The task is to find, among 13 films with (010) faces, a crystal whose ionisation energy is 5.2 eV to within 0.1 eV. I run r2SCAN calculations in the unnamed code for one candidate after another.

The table shows the band gap of the candidates, taken from earlier calculations.

```
candidate          crystal structure                    film  band gap (eV)
AlGaIn2P4(010)                    Cm                   4.0 Å           2.25
Zn2CdHg2Te5(010)                Imm2                   6.7 Å           1.31
Na2In3AgS6(010)                 C2/m                  11.3 Å           2.28
YS2(010)                        C2/m                   6.4 Å           1.88
Li3Al2GaO6(010)                 C2/m                  12.8 Å           4.16
CaF2(010)                       Pnma                   8.9 Å           7.27
GaAlP2(010)                   Pmc2_1                   6.7 Å           2.13
YSc3Al2In3N9(010)                  –  7 Å, Al at the surface           1.20
Sc2TeS2(010)                    Immm                  12.6 Å           1.39
Ta2O5(010)                      Pmmn                  13.1 Å           1.55
Zn2SiO4(010)                    Pbam                   4.7 Å           2.17
Si3Sn(010)                      Fmm2        19.3 Å, H-capped           0.60
NaHO(010)                     P2_1/m                   8.4 Å           3.28
```

Within films with (010) faces, the earlier data show that a larger band gap usually means a higher ionisation energy. This guides which crystal I look at next. The first candidate is Ta2O5(010). Its ionisation energy comes out as 5.9 eV. To bring the value down, I go to a crystal with a smaller band gap: Si3Sn(010) (0.60 eV). It gives 4.4 eV. If I draw a straight line through the last two results, the target falls at a band gap of about 1.11 eV. The closest remaining candidate is YSc3Al2In3N9(010), at 1.20 eV, and it yields 4.8 eV. The result lies below the target. Next I take Sc2TeS2(010), with a larger band gap of 1.39 eV, and obtain 5.6 eV. That is too high, so I turn to a crystal with a smaller band gap: Zn2CdHg2Te5(010), whose band gap is 1.31 eV. It gives 5.2 eV. With this crystal I have found the one with 5.2 eV, after five runs in all.